Tuning the Debye temperature of TiB2 (P6/mmm) by share of Ti replaced by Zr

For TiB2 (P6/mmm), the share of Ti replaced by Zr is sought at which the Debye temperature comes to 1030.2 K, with a tolerance of 20.0 K. Each run uses PET-OMAD-S as implemented in UPET. The available runs are restricted to the settings 0, 33.3, 66.7 and 100 %.

At 100 %, the first run yields 862.6 K. Because the initial run was made at the extreme setting and its value was too low, the search could continue in one direction only. At 33.3 % the value is 1031.3 K. With this result the target of 1030.2 K is met within the tolerance, and the search ends.